**Tuning the mean nearest-neighbour distance of PtTe2 (single layer) by share of Te replaced by S**

The aim is to find the share of Te replaced by S at which the mean nearest-neighbour distance of PtTe2 (single layer) reaches 2.71 Å, within 0.02 Å. This is determined from SevenNet-l3i5 calculations in SevenNet 0.13.0. No runs can be made at settings other than 0, 37.5, 50, 75 and 100 %.

The first run, at 75 %, gives 2.45 Å. Since the result is too low and the direction of change is unknown from one point, a run at 100 % is added. It yields 2.40 Å. The last step went the wrong way, so the next run is at 50 %, on the other side. It gives 2.50 Å. Moving further in the same direction to 0 % gives 2.71 Å. With 2.71 Å at 0 %, the target is reached. In total, four runs were needed.